Finding the biaxial strain in the (0001) plane that gives LuB2 (P6/mmm) the volume per atom I want

To find the biaxial strain in the (0001) plane at which LuB2 (P6/mmm) has a volume per atom of 11.16 Å³ (within 0.02 Å³), I ran a series of r2SCAN calculations with VASP. The calculations can only be done at -1.5, -1, -0.5 and 0 %, not at values in between.

At 0 %, the first result is 11.19 Å³.

At this point the result is too high. We know that stretching a crystal usually gives it more volume, so the search moves to −0.5 %, and that run gives 11.10 Å³. Since −0.5 % and 0 % are neighbours and their results fall on either side of 11.16 Å³, there is no setting left between them to try. Neither is within the tolerance, so the best we can report is 0 % with 11.19 Å³, along with a linear estimate of about −0.17 % for where the target would be reached.